We search 9 crystals that contain silver for a formation energy of -0.627 eV/atom, within 0.030 eV/atom. Candidates are calculated one by one with PBE+U in VASP. We already have the mean atomic mass for all candidates. The table lists it.

```
candidate,mean atomic mass (u)
Cr2NiAg3O6 (C2/m),48.5
MnNi2Ag6O6 (C2/c),61.0
Mn2Ag5O6 (P-31m),57.3
MgFe4Ag3O8 (C2/m),43.7
V2CdAg2O7 (P-42_1m),45.2
CrFe3Ag4O8 (C2/m),48.7
Cr3CdAg4O8 (R-3m),51.7
YVAgO4 (P4/nmm),44.5
CrCuAg6F12 (R-3),49.5
```

A guide for crystals that contain silver: when the mean atomic mass is higher, the formation energy is mostly higher. Earlier results show this.

The first calculation, for V2CdAg2O7, gives a formation energy of -1.641 eV/atom.

Since the value is too low, the next candidate has a higher mean atomic mass. That is Mn2Ag5O6, with 57.3 u. Its result is -0.992 eV/atom.

The result falls short of the target, so a higher mean atomic mass is needed. MnNi2Ag6O6 has 61.0 u and gives -0.615 eV/atom.

That matches the target of -0.627 eV/atom. The search ends here.